We are looking among 10 crystals that contain silicon for one with a band gap of 5.8 eV, give or take 0.2 eV. Candidates are calculated one by one with PBE+D3 in SIESTA.

The mean nearest-neighbour distance for each candidate is already known from earlier calculations:

| candidate | structure | mean nearest-neighbour distance (Å) |
|---|---|---|
| SiGe5Sn2 | Aem2 | 2.5220 |
| Na2ZnSiO4 | C222_1 | 1.8502 |
| Cd4SiSnO8 | P2/m | 2.0629 |
| Si2GeSnO8 | Cmmm | 1.8429 |
| SiC | R3m | 1.8975 |
| Si3N4 | Fd-3m | 1.8169 |
| Mg3SiSn2N6 | P31m | 1.9257 |
| SiCO4 | C222_1 | 1.4397 |
| SiO2 | P3_221 | 1.6339 |
| SiGeO4 | Cmmm | 1.8260 |

For crystals that contain silicon, earlier results point to a trend: as the mean nearest-neighbour distance goes up, the band gap mostly goes down. So a larger mean nearest-neighbour distance suggests a smaller band gap, and we pick accordingly.

1. For the first candidate, Na2ZnSiO4, the band gap is 3.3 eV.
2. Too low. Next is SiO2, whose mean nearest-neighbour distance is smaller at 1.6339 Å, and it gives 5.8 eV.

That matches the target of 5.8 eV, and the search ends with this crystal.